# Selecting from crystals that contain arsenic by minimum direct gap

Among 11 crystals that contain arsenic, one with a minimum direct gap of 2.381 eV, within 0.090 eV, is sought. The minimum direct gap is obtained with optB88-vdW in CP2K, one candidate per run. All structures had previously been relaxed with r2SCAN.

For each candidate, the mean atomic mass is available in advance:

| candidate | structure | mean atomic mass (u) |
|---|---|---|
| Al2In3As5 | R3m | 77 |
| AlGa2SbAs2 | I-4m2 | 73 |
| AlGa5As4P2 | Pmm2 | 61 |
| Al2GaAsP2 | P3m1 | 43 |
| SrCaAsI | Pmm2 | 82 |
| Ba3As2O8 | R-3m | 53 |
| AlGa4As5 | R3m | 68 |
| Na3AsSe3 | R3c | 54 |
| Cu3AsSe3 | R3c | 72 |
| Al5GaAs6 | Cm | 55 |
| Al4AsP3 | R3m | 34 |

The candidates are crystals that contain arsenic. For such crystals that contain arsenic, earlier results link a higher mean atomic mass with a smaller minimum direct gap in most cases. The choice relies on this link.

The search starts with Al2GaAsP2, which gives 1.580 eV.

To bring the value up, Al4AsP3 is calculated next, with a lower mean atomic mass of 34 u. It yields 2.433 eV.

This crystal meets the target, which ends the search.